The aim is to find the pressure that brings the density of Ge3Sn5O8 (Cm) to 6.22 g/cm³, within 0.01 g/cm³. We answer this with r2SCAN+rVV10 in VASP. The available settings are limited to 0, 0.5, 1 and 1.5 GPa.

The search begins at 0 GPa, which gives 5.95 g/cm³.
So far the result is too low. From physics, pressure raises the density. This points to 0.5 GPa, and the run gives 6.05 g/cm³.
From a straight line through the two most recent runs, the target lies at roughly 1.35 GPa. At 1.5 GPa, the closest available setting, we find 6.22 g/cm³.
The result meets the target of 6.22 g/cm³ within the tolerance, so the search stops after three runs.